For NaAlAsI (Fmmm), which thickness of a film with (110) faces gives an ionisation energy of 4.426 eV within 0.009 eV? Calculations with PBE in VASP answer this. Results can be obtained only for 5.9, 8.8, 11.7 and 14.7 Å.

Run 1 at 11.7 Å gives 4.298 eV. Too low. The direction is not yet known. A probe at 5.9 Å gives 4.429 eV. The target was 4.426 eV. This result is within the tolerance, so the search stops.